A search over strain along [001] under uniaxial stress for a target density of TaNbN2 (Imm2)

We want to find the strain along [001] under uniaxial stress at which the density of TaNbN2 (Imm2) reaches 11.430 g/cm³, within 0.008 g/cm³. To answer this, we run calculations with MACE-MPA-0 in MACE. Our runs are limited to the settings 0, +1, +2 and +3 %.

We start at 0 % and obtain 11.480 g/cm³. So far the result is too high. We know that stretching a crystal usually lowers its density. This points to +2 %, which yields 11.377 g/cm³. The last two runs suggest, by a straight line, that the target lies at about +1.0 %. We therefore run at +1 %, the closest available choice, and get 11.428 g/cm³. Since the value is within the tolerance, the search ends.

Here are all the runs described above, listed from first to last:

```
strain (%)	density (g/cm³)
0	11.480
2	11.377
1	11.428
```